Calculations with rVV10 in the unnamed code determine the pressure that brings the density of Si3Ge2Sn3C4 (P3m1) to 5.12 g/cm³ within 0.01 g/cm³. The available settings are limited to 0, 1, 2, 3 and 4 GPa.

First run at 0 GPa gives 4.99 g/cm³. As pressure raises the density, a value that is too low points to 1 GPa. That run gives 5.06 g/cm³. By a straight line through the last two runs, the target lies at about 1.9 GPa. Run at 2 GPa, the nearest available: 5.12 g/cm³. The search is complete after three runs, as this result lies within tolerance.